The task is to find, among 9 crystals that contain boron, a crystal whose effective electron mass is 0.37 mₑ. A deviation of 0.02 mₑ is allowed. The calculations use LDA in SIESTA, one crystal after another.

Earlier calculations give the band gap of each candidate. They are listed below.

| candidate | band gap (eV) |
|---|---|
| AlB2PN2 (Cm) | 0.6 |
| BN (Fmm2) | 3.0 |
| B4PN3 (Cm) | 1.1 |
| Ga2BSbAs2 (P3m1) | 0.9 |
| AlGa2BAs4 (Pm) | 0.6 |
| ScInBN3 (P3m1) | 1.1 |
| Al3B2As3P2 (R3m) | 0.5 |
| LiMgBO3 (C2/c) | 4.9 |
| In3BN4 (Cmc2_1) | 0.4 |

Among crystals that contain boron, a larger band gap mostly goes with a larger effective electron mass. This is known from earlier results, and it guides our choice.

For AlB2PN2, the first candidate, we get 0.56 mₑ. The value is above the target. The next candidate should have a smaller band gap. We take In3BN4, whose band gap is 0.4 eV. The result is 0.10 mₑ. This is too low. So we pick a crystal with a larger band gap: Al3B2As3P2, with 0.5 eV. It gives 0.36 mₑ. This matches the target of 0.37 mₑ, so this crystal is the answer.